The goal is the thickness of a film with (110) faces that brings the mean nearest-neighbour distance of TiGa (P4/mmm) to 2.785 Å, with a tolerance of 0.002 Å. The runs use PET-OMat-S in UPET. The search is limited to the settings 3.9, 9.8, 15.7 and 21.6 Å.

We start at 15.7 Å and obtain 2.794 Å. The value lies above the target. A single run gives no direction, so we try 21.6 Å next and obtain 2.798 Å. We turn back and run at 9.8 Å, on the other side, which gives 2.786 Å. The target of 2.785 Å is met within the tolerance, so no further run is needed.